# A search over the biaxial strain in the (001) plane for a given volume per atom of LaScSi2O7 (C2)

We wanted to find the biaxial strain in the (001) plane at which the volume per atom of LaScSi2O7 (C2) came to 12.622 Å³, within 0.020 Å³, and answered this with PET-MAD-S 1.6 calculations in UPET. Only -3, -2, -1 and 0 % were open to calculation, so the answer had to be chosen from among these values.

At -3 %, the first calculation gave 12.370 Å³.

At this stage the value was too low. It is known that stretching a crystal usually gives it more volume. The search therefore continued with -1 %, and the result was 12.619 Å³.

The result was close enough to 12.622 Å³, within the tolerance, and the search stopped here.